Identification of a crystal with the required effective hole mass among crystals that contain fluorine

Sought is the crystal among 10 crystals that contain fluorine with an effective hole mass of 2.176 mₑ, within 0.070 mₑ. The effective hole mass is calculated one candidate at a time with PBE+D3(BJ) in GPAW 26.7.0.

Values of band gap already calculated for the candidates are collected in the following table.

```
candidate  structure  band gap (eV)
SnPF            P3m1          0.524
BiTeF         P6_3mc          1.041
BrF3          Cmc2_1          2.036
Rb2HgF4       I4/mmm          1.972
Sr2SnPbF8       P4mm          3.416
BaLiTeF       P4/nmm          2.617
LuAgH2F2         R3m          1.964
NbSbF8          Cmmm          1.918
HfI2F2          Cmmm          1.415
TaPF8           Cmmm          2.481
```

Among crystals that contain fluorine, a larger band gap has mostly been found together with a larger effective hole mass in earlier calculations, and the search is guided accordingly.

The search starts with NbSbF8, for which 1.678 mₑ is obtained.

Since the value is too low, TaPF8 is calculated next for its larger band gap of 2.481 eV. The result is 1.743 mₑ.

The result is too low. BaLiTeF, whose band gap is larger at 2.617 eV, follows and gives 0.658 mₑ.

The result for BaLiTeF moved away from the target, against the rule of thumb, so the band gap is not all that counts. The search is continued. Since the value is too low, Sr2SnPbF8 is calculated next for its larger band gap of 3.416 eV. The result is 2.243 mₑ.

The crystal sought is thus identified after four runs.